**Matching a target Fermi velocity within crystals that contain hydrogen**

Problem: which of 10 crystals that contain hydrogen has a Fermi velocity of 6.762 ×10⁵ m/s, within 0.300 ×10⁵ m/s? The Fermi velocity is calculated with rev-vdW-DF2 in CP2K, one candidate at a time. Each candidate's mean atomic mass is listed here:

\begin{tabular}{lrr}
\hline
candidate & structure & mean atomic mass (u) \\
\hline
TiH2 & fluorite & 16.63 \\
ZrH & P4\_2/mmc & 46.12 \\
SnH & P4\_2/mmc & 59.86 \\
SiTeH2 & P4/mmm & 39.43 \\
TiH & P4\_2/mmc & 24.44 \\
LaH2 & fluorite & 46.98 \\
ScH2 & fluorite & 15.66 \\
SiH2S & P4/mmm & 15.54 \\
ZrH2 & fluorite & 31.08 \\
LuH2 & fluorite & 59.00 \\
\hline
\end{tabular}

Since earlier results for crystals that contain hydrogen mostly pair a higher mean atomic mass with a higher Fermi velocity, this trend directs the search.

The first candidate is TiH2, with a Fermi velocity of 1.915 ×10⁵ m/s. To bring the value up, LaH2 is taken next, since its mean atomic mass is higher (46.98 u). The result is 5.500 ×10⁵ m/s. Drawing a straight line through the last two results gives a mean atomic mass of about 57.66 u for the target. Next, then, is LuH2 (59.00 u), with 7.149 ×10⁵ m/s. Result: no crystal found. From the results so far and the rule that guided the search, the wanted crystal should have a mean atomic mass between 46.98 u and 59.00 u, yet none of the untried candidates falls in that range. The closest result was that of LuH2, with 7.149 ×10⁵ m/s.